At which biaxial strain in the (0001) plane does the mean nearest-neighbour distance of TiS2 (CdI2 type) come to 2.3950 Å, give or take 0.0007 Å? We answer this with LDA runs in SIESTA 5.4.2. The available settings are limited to 0, +0.5, +1 and +1.5 %, and the answer must be sought among these.

First run at +1 %: 2.4004 Å. The value so far is too high. Since stretching a crystal usually moves its atoms apart, the next run uses 0 %, which gives 2.3931 Å.

Since 0 % and +1 % bracket the target, +0.5 % is next. Result: 2.3967 Å. Neither 0 % nor +0.5 % gets within the tolerance of the target, although 2.3950 Å lies between their results and the two settings are neighbours. The nearer one is +0.5 %, with 2.3967 Å. A straight line through both results crosses 2.3950 Å at about +0.26 %.